**How I picked one of the films with (11-20) faces for its surface energy**

The question is which of 12 films with (11-20) faces has a surface energy of 1.232 J/m², within 0.100 J/m². I calculated the surface energy one candidate at a time with PET-OMAD-S in UPET. The table below lists the mean nearest-neighbour distance of every candidate, as known from earlier calculations.

| candidate | crystal structure | film | mean nearest-neighbour distance (Å) |
|---|---|---|---|
| ZrNb3C4(11-20) | R-3m | 8.0 Å | 2.1461 |
| InTlS2(11-20) | P6_3/mmc | 5.7 Å | 2.6086 |
| CsCd4P3(11-20) | R-3m | 6.5 Å | 2.6787 |
| Re3N(11-20) | P-6m2 | 4.2 Å | 2.1322 |
| PtTeSe(11-20) | P3m1 | 3.9 Å | 2.4896 |
| Ga2AsN(11-20) | P3m1 | 7.3 Å | 2.0339 |
| LiTaO3(11-20) | R3c | 7.8 Å | 1.9009 |
| GaIn2Sb3(11-20) | P3m1 | 9.0 Å | 2.7296 |
| Al4GaAs2P3(11-20) | R3m | 5.9 Å | 2.3690 |
| TaNbN(11-20) | P3m1 | 6.2 Å | 2.0738 |
| SnPbSeS(11-20) | R3m | 8.4 Å | 2.6966 |
| GaInSbAs(11-20) | P3m1 | 8.7 Å | 2.5561 |

Among films with (11-20) faces, a larger mean nearest-neighbour distance has mostly gone with a lower surface energy in earlier results. I relied on that when picking candidates.

The first run, on PtTeSe(11-20), gives 0.718 J/m².

The value is too low, so Al4GaAs2P3(11-20) is tried next for its smaller mean nearest-neighbour distance of 2.3690 Å. It gives 0.919 J/m².

Linearly, the last two results point to a mean nearest-neighbour distance of about 2.1812 Å. The nearest remaining crystal is ZrNb3C4(11-20) with 2.1461 Å. It comes out at 3.324 J/m².

Short answer: I didn't find one. Based on the results so far and the rule behind the search, the crystal should have a mean nearest-neighbour distance between 2.1461 Å and 2.3690 Å, and I have no untried candidate in that range. For reference, the closest was Al4GaAs2P3(11-20) with 0.919 J/m².